**A worked search: elastic constant C33 across crystals that contain iron**

We have 8 crystals that contain iron. We want one with an elastic constant C33 of 150.14 GPa, give or take 7.00 GPa. Each candidate is calculated in turn, using PET-OMat-S in UPET 0.3.1.

We already know the volume per atom of every candidate from earlier calculations. Here they are.

| candidate | volume per atom (Å³) |
|---|---|
| GaFe6Pt (P4/mmm) | 12.5 |
| Zn5FeTe6 (P3m1) | 29.5 |
| MnFeBi (P-62m) | 17.9 |
| Sc2FeBiO6 (R3) | 12.5 |
| Fe2Ni9Pt (P4/mmm) | 11.4 |
| MnFe2Co9 (P4/mmm) | 11.0 |
| CrFe4SiB2 (I4/mcm) | 9.8 |
| FeCo3Ni3Pd (P4mm) | 11.5 |

Here a rule from crystals that contain iron helps. As the volume per atom goes up, the elastic constant C33 mostly goes down in these crystals. We choose accordingly.

Candidate one is CrFe4SiB2, with a result of 292.57 GPa.

Above the target, so the next candidate should have a larger volume per atom. MnFeBi, at 17.9 Å³, gives 96.11 GPa.

With the result below the target, the search moved to GaFe6Pt, whose volume per atom is smaller at 12.5 Å³, and obtained 153.05 GPa.

That is our crystal. In total we made three runs.